The question is at what biaxial strain in the (0001) plane the density of MoN (P6_3mc) reaches 9.27 g/cm³, to within 0.03 g/cm³. It is answered by calculations with PBE in VASP. We can run at -2, -1, 0, +1 and +2 % and at no other settings.

We begin at 0 %, which gives 9.00 g/cm³. Because stretching a crystal usually lowers its density, and the current value is too low, -2 % is the setting to try next. It gives 9.26 g/cm³. That is within the tolerance of the target, so the search stops here after two runs.